Task: among 12 crystals that contain potassium, locate one whose band gap lies within 0.300 eV of 6.953 eV. Each candidate gets its own rSCAN calculation in GPAW 26.7.0. We take structures that were relaxed beforehand with PBEsol, not with the method of these calculations.

For guidance we list the known mean atomic mass of each candidate:

\begin{tabular}{lr}
\hline
candidate & mean atomic mass (u) \\
\hline
RbKPtI6 (F-43m) & 120.1 \\
KF (rock salt) & 29.0 \\
K5CuSe3 (P-62m) & 55.1 \\
KScHf2O6 (I-42m) & 53.7 \\
K2MnF4 (I4/mmm) & 29.9 \\
K2CuAsCl6 (Fm-3m) & 42.9 \\
KAlF4 (P4/mbm) & 23.7 \\
K2CuSbCl6 (Fm-3m) & 47.6 \\
K5AgSe3 (P-62m) & 60.0 \\
KSnP (P6\_3mc) & 62.9 \\
K2PtI6 (P4/mnc) & 115.0 \\
KZnBi (P4/nmm) & 104.5 \\
\hline
\end{tabular}

Earlier results for crystals that contain potassium show that those with a higher mean atomic mass mostly have a smaller band gap. This guides the choice of candidates.

K2CuAsCl6 goes first, with a band gap of 0.611 eV. That is too low, so we move to a crystal with a lower mean atomic mass: KAlF4, at 23.7 u. It gives 8.052 eV. We fit a straight line to the last two results and find a mean atomic mass of about 26.5 u. Among the rest, KF (29.0 u) is nearest. It gives 6.885 eV. The result meets the target of 6.953 eV, so this crystal is the answer.